Finding the biaxial strain in the (010) plane that gives Zr2HfTiO8 (Pm) a target volume per atom

Using PBE in VASP, we looked for the biaxial strain in the (010) plane at which the volume per atom of Zr2HfTiO8 (Pm) equals 11.324 Å³ to within 0.010 Å³. Runs are only possible at the following settings: -1.5, -1, -0.5 and 0 %.

A first run at 0 % comes out at 11.553 Å³. Our current value is too high. Physics points the way here: stretching a crystal usually gives it more volume. Following that, we moved to -1 % and obtained 11.401 Å³. A straight line through the last two runs reaches the target at about -1.51 %. The nearest available setting is -1.5 %, and it gives 11.327 Å³. That is close enough to the target of 11.324 Å³, and no further runs are needed.